**Dependence of the work function of BaSi (Cmcm) on the thickness of a film with (001) faces**

For BaSi (Cmcm), the thickness of a film with (001) faces is varied until the calculated work function equals 2.410 eV within 0.010 eV. All runs use PBE in GPAW 26.7.0. Calculations are available only at the settings 6.2, 8.3, 10.4 and 12.5 Å.

At 10.4 Å, the first calculation yields 2.486 eV. This is too high. A single run does not show which way the setting should move, so a second run is made at 6.2 Å. It gives 2.653 eV.

Moving the setting this way made the result worse, so the next run is placed on the other side, at 12.5 Å, where it gives 2.403 eV. This is close enough to the target of 2.410 eV, and the search stops.

The complete sequence of runs is shown in the table that follows, from first to last.

```
thickness (Å)  work function (eV)
10.4                        2.486
6.2                         2.653
12.5                        2.403
```